Among 13 crystals that contain hafnium, a crystal with a minimum direct gap of 6.35 eV is sought, within a tolerance of 0.20 eV. Each candidate is calculated in turn, with HSE06@PBE in GPAW 26.7.0. Structural relaxation was carried out separately, with PBEsol, before the present calculations.

The candidates and their known values of the mean atomic mass are listed below.

```
candidate   structure  mean atomic mass (u)
KBaHfNbO6       F-43m                  54.4
HfS2           P2_1/c                  80.9
HfCdO3             Cm                  67.8
Hf2GeSnO8        Cmmm                  56.4
HfSn3O6        P4/mmm                  63.1
HfSiO4          P-4m2                  45.1
SrHfO3           P4mm                  62.8
HfSiGeN4   I2_12_12_1                  47.9
HfHgCO           P3m1                 101.8
HfO2             Pbca                  70.2
BaHfS3           P4mm                  82.4
HfSi2N4            Cc                  41.5
Li2HfO3          C2/c                  40.1
```

Previous results for crystals that contain hafnium point to an opposing tendency, namely that a higher mean atomic mass mostly accompanies a smaller minimum direct gap. This informs the choice.

Starting with HfSn3O6, the result was 2.83 eV. Too low. Following the rule of thumb, Li2HfO3 was chosen next for its lower mean atomic mass of 40.1 u, and it gave 6.33 eV. The result matches the target of 6.35 eV, so this is the crystal that was looked for. The search took two runs.